Aim: the thickness of a hydrogen-capped film with (110) faces that brings the band gap of Ge (diamond) to 0.6 eV, within 0.1 eV. Method: PBE in CP2K 2026.2. I can run the calculations only at the following settings: 4, 6, 8 and 10 Å.

My first calculation is at 4 Å, with a result of 1.7 eV. I began at the extreme setting of the range. That result was above the target, which leaves only the settings on one side. With 6 Å I get 1.0 eV. The direction was right, but the step too short. At 8 Å, further on, the result is 0.8 eV. The last change was correct in direction but insufficient. The run at 10 Å gives 0.6 eV. With this the target is met, and I close the search after four runs.